## Search for the biaxial strain in the (001) plane that gives Zn2Hg2Te3Se (Pm) a target density

At which biaxial strain in the (001) plane does the density of Zn2Hg2Te3Se (Pm) come to 6.461 g/cm³, within 0.020 g/cm³? Calculations with PBE, run in VASP, are used to answer this. Runs can be performed at the following settings only: -2, -1, 0, +1 and +2 %.

First, -1 % is tried, giving 6.632 g/cm³.
The value so far is too high. Since stretching a crystal usually lowers its density, 0 % was run next. It gave 6.544 g/cm³.
A linear estimate from the last two runs puts the target near +0.9 %. The closest setting available is +1 %, which gives 6.458 g/cm³.
This is within the tolerance of the target, and the search ends.